Finding the pressure that gives InN (wurtzite) a chosen elastic constant C33

Using PBEsol in Quantum ESPRESSO 7.5, we look for the pressure that brings the elastic constant C33 of InN (wurtzite) to 270 GPa, within 3 GPa. Calculations are available at 0, 5, 10, 15 and 20 GPa and at no other settings.

The search begins with a run at 0 GPa, which gives 223 GPa.

The first run used a setting at one end of the range, and its value came out too low. Only settings on one side remain, so the next run uses 5 GPa. It gives 241 GPa.

From the last two runs, a linear estimate gives about 13.1 GPa. The run at 15 GPa, the nearest setting available, yields 270 GPa.

That is close enough to 270 GPa, and no further runs are needed.